My aim was to find the biaxial strain in the (001) plane for which the band gap of ScInSiGeO7 (P1) comes to 3.933 eV with an accuracy of 0.004 eV. I did this with r2SCAN in VASP 6.6.1. My calculations are limited to the settings -1, -0.5, 0, +0.5 and +1 %.

I started at −0.5 % and got 4.006 eV. With the value too high and only one point so far, I needed a second run to see the trend. At +0.5 % I got 3.963 eV. Using the last two runs for a linear estimate, I expected the target at roughly +1.20 %. At +1 %, the closest setting I had, the result was 3.936 eV. Since this lies within the tolerance, I took it as the final result and stopped.